In this example we ask at which number of layers the band gap of ZrSeS (P-3m1) reaches 0.916 eV, within 0.007 eV. We answer the question with calculations using rSCAN in GPAW 26.7.0. The crystal structures used here had previously been relaxed with PBE+D3(BJ). In the present case, a calculation can be run at 1, 2, 3 and 4 layers only.

At 3 layers, the calculated value is 0.777 eV. This is too low. Since a single run does not tell us in which direction to go, we make a second run at 1 layer, which gives 0.913 eV. Since this value is close enough to the target of 0.916 eV, the search is complete. It took two runs.